Calculations with r2SCAN in VASP 6.6.1 were used to determine the biaxial strain in the (100) plane at which the strain normal to the plane of ZrAg5Sn2 (Pmm2) reaches -1.0 %, within 0.2 %. No settings other than -2, -1, +1 and +2 % were considered in the calculations.

The first run, at +2 %, gives -1.7 %.

The next run used +1 %, which gave -0.9 %. This setting was chosen on the side indicated by physics, since a crystal that is stretched in a plane usually gets thinner across it and the preceding value was too low.

The deviation from the target is within the tolerance. The search was therefore closed.